Search over share of Pd replaced by Au for a target volume per atom in CaPd2Si2 (Fmmm)

At which share of Pd replaced by Au does the volume per atom of CaPd2Si2 (Fmmm) come to 17.7 Å³, within 0.1 Å³? The question was answered with PET-MAD-S 1.6 calculations carried out in UPET. Runs are available at 0, 25, 50, 75 and 100 % and at no other settings, which means the setting in question can only be one of these.

At 100 %, the first value obtained is 19.0 Å³.

With the first run placed at an extreme setting and its result too high, the remaining choices all lay on one side of it. The search therefore continued with 50 %, and the result there was 18.0 Å³.

Drawing a straight line through the two most recent points puts the target at roughly 35 %, and the run at 25 %, the nearest available setting, yields 17.7 Å³.

This lies within the tolerance, so the search ends here after three runs.